How the biaxial strain in the (100) plane can bring FeNi (P4/mmm) to a wanted maximum zone-centre phonon frequency without LO shift

Using LAMMPS 22 Jul 2025 with EAM, runs at several settings were made to find the biaxial strain in the (100) plane at which the maximum zone-centre phonon frequency without LO shift of FeNi (P4/mmm) is 272.8 cm⁻¹, within 4.0 cm⁻¹. Only the settings -1.5, 0, +1.5 and +3 % were available for the runs.

I started with a run at +1.5 %, which gives 279.5 cm⁻¹. Because the value is too high and the direction is not yet known, the next run was made at 0 %, and it gives 296.9 cm⁻¹. Because the last step was in the wrong direction, +3 %, on the opposite side, was tried next, and it gives 261.3 cm⁻¹. Neither +1.5 % nor +3 % meets the tolerance, although the target of 272.8 cm⁻¹ lies between their results and the two settings are neighbours. The closest result is 279.5 cm⁻¹, from +1.5 %. Drawing a straight line between both results gives about +2.1 % for the target.